For Cd2PbTe2Se (Cm), we search for the share of Cd replaced by Hg that gives a formation energy of -0.40 eV/atom within 0.01 eV/atom, calculating each setting with r2SCAN in VASP 6.6.1. Keep in mind that calculations are available only at 0, 25, 50, 75 and 100 %, so the answer has to be one of these settings.

The calculation at 25 % comes out at -0.48 eV/atom. Since the result lies below the target and a single run shows no trend, we add a run at 75 %. It gives -0.34 eV/atom. A straight line through the last two runs reaches the target at about 54 %. The nearest available setting is 50 %, which gives -0.41 eV/atom. That is within the tolerance, which ends the search after three runs.

To close, the table shows all runs in the order in which they were made.

| share replaced (%) | formation energy (eV/atom) |
|---|---|
| 25 | -0.48 |
| 75 | -0.34 |
| 50 | -0.41 |